At which strain along [010] under uniaxial stress does the mean nearest-neighbour distance of Ga3As2P (Cm) reach 2.4261 Å, within 0.0006 Å? We answer this with PBE calculations in VASP. The calculations can be set up for the following settings and no others: -2, -1, 0, +1 and +2 %.

The first run, at -2 %, gives 2.4181 Å.

The value so far is too low. Since stretching a crystal usually moves its atoms apart, the next run uses -1 %. It gives 2.4225 Å.

A straight line through the last two runs reaches the target at about -0.2 %. The nearest available setting is 0 %, which gives 2.4264 Å.

This meets the target of 2.4261 Å within the tolerance, and the search stops.

For reference, the runs described so far appear below in the order they were made.

| strain (%) | mean nearest-neighbour distance (Å) |
|---|---|
| -2 | 2.4181 |
| -1 | 2.4225 |
| 0 | 2.4264 |